At which pressure does the volume per atom of Mg2ZnC3N6 (C2/m) reach 9.162 Å³, within 0.070 Å³? Calculations with HSEsol in the unnamed plane-wave code answer this. The possible settings are 0, 4, 8 and 16 GPa, and no others.

First result: 9.737 Å³, at 8 GPa. So far the result is too high, and pressure lowers the volume per atom. The search therefore moves to 16 GPa, with 9.135 Å³. That is within tolerance, so no further run is needed. The search took two runs. Between the runs, an interpolation puts exactly 9.162 Å³ near 15.64 GPa.